# The biaxial strain in the (0001) plane needed for a set mean nearest-neighbour distance of AlGa2As3 (P3m1)

Search over biaxial strain in the (0001) plane for AlGa2As3 (P3m1), target mean nearest-neighbour distance 2.465 Å within 0.001 Å, using GFN1-xTB in tblite 0.8.0. Choice of setting is restricted to -1.5, 0, +1.5 and +3 %.

Beginning at 0 %: 2.456 Å.

Stretching a crystal usually moves its atoms apart. With the value too low, this points to +1.5 %, which gives 2.465 Å.

This is within tolerance, and the search ends after two runs.